## Finding the biaxial strain in the (0001) plane that gives YScGaN3 (P3m1) the wanted static permittivity

We look for the biaxial strain in the (0001) plane at which YScGaN3 (P3m1) has a static permittivity of 49.48, within 0.50, and run PBE calculations in VASP 6.6.1 to find it. The workflow accepts only -3, -2, -1 and 0 % as settings, so the answer has to come from this list.

At 0 %, the first calculation yields 57.98.
We begin at the edge of the range and get a value that is too high. This leaves one direction open, so we continue with −1 % and obtain 53.17.
From the last two runs, a linear estimate gives about −1.8 %. The nearest setting we can use is −2 %, and it gives 49.76.
The result falls within the tolerance, and we stop after three runs.